Adjusting the share of Li replaced by Mg to set the distance to the site's neighbours of Li2Fe2AsP (P4mm)

Calculations with PET-OMat-S in UPET were made to find at which share of Li replaced by Mg the distance to the site's neighbours of Li2Fe2AsP (P4mm) would come to 2.7805 Å, with a tolerance of 0.0006 Å. Calculations could be performed at 0, 6.25, 12.5 and 25 %, and at these settings alone.

A first run was made at 0 %. It gave 2.7697 Å. The opening run sat at the limit of the available settings and fell short of the target. With every remaining setting lying on one side, 6.25 % followed and gave 2.7763 Å. A straight line through the last two runs reached the target at about 10.2 %. The nearest available setting was 12.5 %, which gave 2.7787 Å. Since the last step had moved toward the target without reaching it, the search went on to 25 %. This gave 2.7808 Å. It fell within the tolerance, so the search stopped at this point. Interpolating between the runs, exactly 2.7805 Å would have been reached at about 23.21 %.

The runs described above are listed in the table below in the order in which they were carried out.

| share replaced (%) | mean distance to neighbours (Å) |
|---|---|
| 0 | 2.7697 |
| 6.25 | 2.7763 |
| 12.5 | 2.7787 |
| 25 | 2.7808 |